Which of these 12 crystals that contain silver has a longitudinal speed of sound of 3.32 km/s, within 0.10 km/s? Each candidate is calculated in turn, with MACE-MPA-0 in MACE.

From earlier calculations, the volume per atom is known for every candidate. It is listed below.

| candidate | structure | volume per atom (Å³) |
|---|---|---|
| AlAgAs2P2 | C2 | 21.6 |
| TlAgTe | P-6m2 | 31.9 |
| AgSnBO4 | I-4 | 13.9 |
| Tl2CuAgS4 | I-4 | 24.6 |
| Co2AgSn | Pmm2 | 15.1 |
| In3AgAu | C2 | 23.7 |
| Ag4SO | P-43m | 22.5 |
| SrAgO2 | P4/mmm | 15.3 |
| Al3NiAg | R3m | 15.4 |
| CuAgIrRu | P3m1 | 14.6 |
| Al2Ag2SeS3 | C2 | 22.7 |
| LiNbAgBiO6 | R3 | 12.8 |

Earlier data on crystals that contain silver help here. Those with a larger volume per atom tend to have a lower longitudinal speed of sound. So the volume per atom points to the next candidate.

The first candidate is LiNbAgBiO6. Its longitudinal speed of sound comes out at 4.89 km/s.

The result is above the target. So the next pick is Al2Ag2SeS3, with a larger volume per atom of 22.7 Å³. It gives 4.39 km/s.

Too high. Next comes a crystal with a larger volume per atom, TlAgTe (31.9 Å³). Result: 2.29 km/s.

The result is below the target. So the next pick is Tl2CuAgS4, with a smaller volume per atom of 24.6 Å³. It gives 3.33 km/s.

This is the crystal that was sought.